### The biaxial strain in the (001) plane at which ZrSi4GeN8 (Pm) reaches a given minimum direct gap

We seek the biaxial strain in the (001) plane at which ZrSi4GeN8 (Pm) has a minimum direct gap of 2.32 eV, to within 0.02 eV, and determine it with PBE calculations in VASP. We are restricted to the settings -3.6, -2.4, -1.2 and 0 %, since these are the only ones for which calculations can be run.

We begin at 0 % and obtain 2.60 eV. The first run used a setting at one end of the available range, and its value came out too high. Only the settings on one side of it therefore remain, and the next is −2.4 %, which gives 2.32 eV. This is close enough to the target, and no further run is needed.